Finding the pressure at which GeO2 (rutile) reached the minimum optical phonon frequency we wanted

What we set out to find was the pressure that brought the minimum optical phonon frequency of GeO2 (rutile) to 151.8 cm⁻¹ within 2.0 cm⁻¹, using PBEsol calculations in VASP. Only the settings 0, 4, 8 and 16 GPa are admissible for the calculations.

Our first try was at 4 GPa, which came out at 144.5 cm⁻¹. Since the result was too low and one run said nothing about the direction, the next run went at 16 GPa. It came out at 115.7 cm⁻¹.

We drew a straight line through the last two points, which hit the target near 1.0 GPa. We ran at 0 GPa, the closest setting we had, and got 150.7 cm⁻¹. So we had hit the target within the tolerance and stopped.